The density of crystals that contain niobium: a search for a wanted value

Among 10 crystals that contain niobium, we look for one whose density is 6.20 g/cm³, to within 0.30 g/cm³. Each candidate is calculated separately with PBEsol, using VASP. Each candidate comes with a known mean atomic mass, listed here.

\begin{tabular}{lrr}
\hline
candidate & structure & mean atomic mass (u) \\
\hline
NbTlPt & half-Heusler & 164.1 \\
TaNb2AsO10 & P-4 & 43.0 \\
NbInSn2O6 & P4/mmm & 54.1 \\
NbSi & Cmcm & 60.5 \\
TaNbWC3 & P3m1 & 82.3 \\
Mg2ScNbO6 & P4/mmm & 28.2 \\
TaNbO5 & Pmm2 & 50.6 \\
LaNbO4 & P-4m2 & 49.3 \\
ZrNb2GeO8 & Pmm2 & 39.8 \\
Nb2WCN2 & P3m1 & 68.3 \\
\hline
\end{tabular}

To choose among the candidates, we use a trend seen in earlier results for crystals that contain niobium: those with a higher mean atomic mass mostly show a higher density. For TaNb2AsO10, the first crystal we calculate, the density is 5.41 g/cm³. That lies below the target, so we look for a higher mean atomic mass. The choice is NbInSn2O6, whose mean atomic mass is 54.1 u, and the result is 6.62 g/cm³. A linear estimate gives a mean atomic mass of about 50.2 u. Among the remaining candidates, TaNbO5 comes closest at 50.6 u. It gives 6.07 g/cm³. The result lies within the tolerance, which makes this the crystal sought. No further candidates need to be checked.